Search of crystals that contain arsenic for a set value of minimum direct gap

This section records a search among 9 crystals that contain arsenic for one with a minimum direct gap of 2.15 eV, with a tolerance of 0.05 eV. Candidates are calculated one after another with TASK using VASP. Before these calculations, the crystal structures were relaxed with r2SCAN. The search is guided by the mean atomic mass, known for all candidates and given below.

```
candidate   structure  mean atomic mass (u)
AlIn5As2P4       P3m1                  72.9
In6As5P          P3m1                  91.2
AlGa3As2P2        R3m                  56.0
Al2GaSbAs2       P3m1                  65.9
B5SbAs4           R3m                  47.5
Ga3InAs2P2       P3m1                  67.0
CaInAsSe          R3m                  77.2
MgInAsSe          R3m                  73.3
Al4AsP3           R3m                  34.5
```

Earlier results for crystals that contain arsenic show that those with a higher mean atomic mass mostly have a smaller minimum direct gap. This trend, which holds for crystals that contain arsenic, guides the choice of candidates.

1. The first candidate is CaInAsSe, with a minimum direct gap of 1.34 eV.
2. Too low, so the search moves to a lower mean atomic mass. AlGa3As2P2, at 56.0 u, yields 2.12 eV.

The crystal sought has therefore been found, after two runs.